Using MACE-MPA-0 in MACE, I vary the biaxial strain in the (11-20) plane until the volume per atom of MgZn3O4 (P3m1) is 12.47 Å³ to within 0.01 Å³. The settings open to me are -1, -0.5, 0, +0.5 and +1 %, and nothing else.

Starting at 0 %, I get 12.35 Å³. Result is too low. From physics, stretching a crystal usually gives it more volume. Next I ran +1 %, and it gave 12.47 Å³. Good enough: the result is within tolerance, and I made two runs in total.